Search among crystals that contain niobium by formation energy

Calculations with PET-MAD-S 1.6 in UPET are made, candidate by candidate, to find which of 16 crystals that contain niobium reaches a formation energy of -1.7136 eV/atom within 0.0700 eV/atom. Each candidate is listed below with its known mean atomic mass.

```
candidate           mean atomic mass (u)
Hf2Ti3NbN6 (C2/m)                   56.5
Nb2Ru (I4/mmm)                      95.6
Nb3Si (Cu3Au type)                  76.7
NbMo2 (Fmmm)                        94.9
TiTaNbC3 (I4mm)                     59.6
HfTaNb2N4 (P-6m2)                   75.2
Nb3Al (Fm-3m)                       76.4
TaNb3N4 (Pmm2)                      64.5
NbAlRu2 (Heusler)                   80.5
HfTi2NbN4 (P4mm)                    52.9
Nb4Cu3 (P6/mmm)                     80.3
TaNb2P3 (I4/mmm)                    76.6
LuHfNbAl (Pmm2)                    118.3
Nb6AlBi (Pm-3)                      99.2
NbMoCN (Pmm2)                       53.7
NbV3C2N2 (Pmm2)                     37.2
```

Earlier results for crystals that contain niobium show that those with a higher mean atomic mass mostly have a higher formation energy. For crystals that contain niobium, this is used to guide the choice. The formation energy of Nb2Ru, taken first, comes out as -0.2238 eV/atom. As the last value lies above the target, HfTi2NbN4, with a lower mean atomic mass of 52.9 u, follows. It yields -1.7504 eV/atom. The target of -1.7136 eV/atom is met, so this is the crystal that was looked for.